Among 12 crystals of space group P2_1/c that contain sulfur, we look for one whose formation energy lies within 0.04 eV/atom of -1.31 eV/atom. The calculations use UPET 0.3.1 at the PET-OMat-S level, one candidate at a time.

The mean nearest-neighbour distance of each candidate is known from earlier calculations and is listed below.

```
candidate	mean nearest-neighbour distance (Å)
ZrS2	2.552
ZnCuS4	2.199
MnRhS4	2.263
FeAsS	2.255
BaSnS2	2.758
HfSnS4	2.523
ZnNiS4	2.196
BaPbS2	2.881
NiSeS	2.305
SrLiSbS3	2.585
FeSbS	2.317
TiNbS4	2.407
```

Earlier results for crystals of space group P2_1/c that contain sulfur show that those with a larger mean nearest-neighbour distance mostly have a lower formation energy, and this guides the choice of the next candidate.

1. The search starts with MnRhS4. Its formation energy comes out at -0.53 eV/atom.
2. The result lies above the target. We therefore move to a larger mean nearest-neighbour distance and try SrLiSbS3 (2.585 Å), which gives -1.19 eV/atom.
3. As the value exceeds the target, a crystal with a larger mean nearest-neighbour distance is chosen next. This is BaSnS2, at 2.758 Å, and the result is -1.31 eV/atom.

That matches the target within the tolerance, and the search stops.